# Which biaxial strain in the (001) plane gives ScN (rock salt) the density we want

Goal: find the biaxial strain in the (001) plane at which the density of ScN (rock salt) is 4.392 g/cm³, give or take 0.020 g/cm³. The calculations are done with LDA in CP2K. Only a fixed set of settings is available for runs, namely -3, -1.5, 0, +1.5 and +3 %.

The first run, at 0 %, gives 4.502 g/cm³.
We know that stretching a crystal usually lowers its density. With the current value too high, that points toward +3 %, which comes out at 4.302 g/cm³.
Drawing a straight line through the last two results puts the target near +1.6 %. We run the closest setting, +1.5 %, and get 4.401 g/cm³.
With that, the result is inside the tolerance and no further runs are needed.